Screening crystals that contain hafnium for a chosen mean nearest-neighbour distance

The task is to find which of 12 crystals that contain hafnium reaches a mean nearest-neighbour distance of 2.1556 Å ±0.0200 Å. Candidates are run one by one with PBEsol in GPAW 26.7.0. The mean atomic mass is already known for each candidate:

<table>
<tr><th>candidate</th><th>mean atomic mass (u)</th></tr>
<tr><td>HfTiPb2O6 (Fm-3m)</td><td>73.7</td></tr>
<tr><td>HfFeSi (Pnma)</td><td>87.5</td></tr>
<tr><td>Hf4Ni4Ge3Sn (P-43m)</td><td>107.1</td></tr>
<tr><td>Zr3HfSe8 (Cmmm)</td><td>90.3</td></tr>
<tr><td>HfSnO4 (P-4m2)</td><td>60.2</td></tr>
<tr><td>Hf2Nb2Si3Ge (Pm)</td><td>87.5</td></tr>
<tr><td>BaMgZrHfO6 (I-4)</td><td>52.7</td></tr>
<tr><td>HfTiTa4Nb4C10 (P2/m)</td><td>72.1</td></tr>
<tr><td>HfNiSn (half-Heusler)</td><td>118.6</td></tr>
<tr><td>Hf3Nb3Si2 (R32)</td><td>108.8</td></tr>
<tr><td>ScZr3HfAlN2 (P3m1)</td><td>69.0</td></tr>
<tr><td>ZrHfPb2O6 (P4/mmm)</td><td>78.0</td></tr>
</table>

For crystals that contain hafnium, previous calculations show mean atomic mass and mean nearest-neighbour distance mostly rising together: a higher mean atomic mass, a larger mean nearest-neighbour distance. The choice follows from that. First up: HfNiSn, giving 2.6153 Å. Since the value is too high, the next candidate is ZrHfPb2O6, whose mean atomic mass is lower (78.0 u). Result: 2.2347 Å. By a linear estimate the target needs a mean atomic mass of about 69.6 u. I ran ScZr3HfAlN2 (69.0 u), the nearest remaining, and got 2.4527 Å. That went against the rule of thumb: ScZr3HfAlN2 is further from the target, so more than the mean atomic mass matters. Since the value is too high, the next candidate is BaMgZrHfO6, whose mean atomic mass is lower (52.7 u). Result: 2.1645 Å. That is the one, so no further candidates need to be checked.